The aim here is to find the pressure at which RuO4 (C2/c) has a density of 4.203 g/cm³, within 0.040 g/cm³. The calculations use r2SCAN+rVV10 in VASP. Keep in mind that results exist only at 0, 2, 4 and 6 GPa.

Starting at 0 GPa, we get 3.859 g/cm³.

The value so far is too low. Since pressure raises the density, the next setting to try is 2 GPa, which gives 4.183 g/cm³. That is within the tolerance, so the search stops here.